### Adjusting the thickness of a film with (110) faces to set the ionisation energy of CdSiP2 (I-42d)

We sought the thickness of a film with (110) faces at which CdSiP2 (I-42d) had an ionisation energy of 5.57 eV, within 0.01 eV, and answered the question with PBEsol in PySCF. All structures used here had first been relaxed with HSE06. Only the settings 6, 10, 14 and 18 Å were open to calculation.

Starting at 18 Å, the calculation gave 5.63 eV. The first run used the extreme setting at one end of the available range, and its value was already too high. Only settings on one side of it could therefore bring the value down, and the next run used 14 Å, which gave 5.61 eV.

The value had moved the right way but not far enough. The next run was made further along, at 10 Å, and gave 5.57 eV. With this value inside the tolerance, the search was complete after three runs.